Sought here is the pressure that gives Mo (bcc) a product of resistivity and mean free path of 5.90 ×10⁻¹⁶ Ω m² within 0.01 ×10⁻¹⁶ Ω m². The values come from PBE in VASP. At settings other than 0, 1.5, 3 and 6 GPa, no runs can be done.

First run: 0 GPa, giving 6.10 ×10⁻¹⁶ Ω m². Starting from an extreme setting gave a value that was too high. That leaves settings on one side only, and 3 GPa comes next, with a result of 5.99 ×10⁻¹⁶ Ω m². Following a straight line through the last two runs leads to about 5.5 GPa. At 6 GPa, nearest to that, the result is 5.90 ×10⁻¹⁶ Ω m². The target of 5.90 ×10⁻¹⁶ Ω m² is met within the tolerance, and the search is complete after three runs.